Among 13 crystals of space group P-3m1, I want one whose volume per atom is 20.03 Å³, within 0.60 Å³. I run PBE in VASP 6.6.1, one candidate after another. The mean atomic mass is known in advance for all candidates:

```
candidate,mean atomic mass (u)
Ge2Sb,89.01
Zn2Cl3,47.42
LiTi2P3,32.60
ZnIn2O6,43.45
Mg5Te2,53.82
Si3C2,21.66
SrAg2B2,65.00
NbMoTe4,116.54
Si3Bi2Te2,108.20
Ti4RuC,50.76
Ge3P2,55.97
Sb3O2,79.46
Tm2GeF2,89.70
```

My choice follows earlier results for crystals of space group P-3m1, in which the volume per atom is mostly larger where the mean atomic mass is higher. The first calculation, for Ge2Sb, gives 23.04 Å³. That is above the target. Next is Sb3O2, with a lower mean atomic mass of 79.46 u. Result: 19.88 Å³. So this is the one, and I stop here.